For BaSrTi2O6 (Imm2), the mean nearest-neighbour distance is to reach 2.0476 Å, within 0.0010 Å. The strain along [100] under uniaxial stress needed for this is found with PBEsol calculations in Quantum ESPRESSO 7.5. Runs are available only at -1.2, 0, +1.2 and +2.4 %.

The search starts at 0 %. This gives 2.0631 Å.

The result is too high, but one run cannot show which way to move. A second run at +2.4 % gives 2.0473 Å. The result is close enough to the target. The search took two runs.